To find which of 13 crystals that contain hafnium has a volume per atom of 14.547 Å³ within 0.400 Å³, we run PBE calculations in VASP 6.6.1, one candidate at a time.

We already know the mean atomic mass of each candidate, collected in the table below.

| candidate | structure | mean atomic mass (u) |
|---|---|---|
| HfTiGe2 | Cmmm | 93 |
| Hf4P4C | I4/mmm | 94 |
| HfPb3F10 | Pmmm | 71 |
| HfNi2SnO6 | R3 | 51 |
| HfTa2Si6 | C222 | 79 |
| HfGeSn2O8 | P2/m | 51 |
| HfTa2Mn2Ga6 | Pmmn | 97 |
| Zr3HfC2N2 | Cm | 63 |
| HfNbSi | Pnma | 100 |
| Hf4AlGa | P4/nbm | 135 |
| ZrHf5N4 | Pm | 104 |
| Hf4Ti3C3N4 | I4mm | 68 |
| Hf3Ti2N5 | R-3m | 70 |

Among crystals that contain hafnium, earlier results indicate that the mean atomic mass and the volume per atom tend to rise together. This is used to guide the choice.

First up is HfTiGe2, which gives 17.625 Å³.

Since the result is above the target, the next candidate should have a lower mean atomic mass. We pick HfPb3F10 (71 u), which gives 14.497 Å³.

It therefore matches the target of 14.547 Å³, and the search is complete.